# Which pressure gives CrReS6 (P4/m) the wanted lattice parameter c

To find the pressure at which the lattice parameter c of CrReS6 (P4/m) is 4.3732 Å, within 0.0090 Å, I ran a series of calculations with PET-OMAD-S in UPET 0.3.1. I should add that I can only run the calculations at 0, 5, 10 and 20 GPa and at nothing in between.

I started at 0 GPa and got 4.4828 Å.

Since the value was too high and pressure usually shortens the lattice parameters, the sensible next step was 10 GPa. It gave 4.3790 Å.

Since this lies within the tolerance, the search was complete after two runs.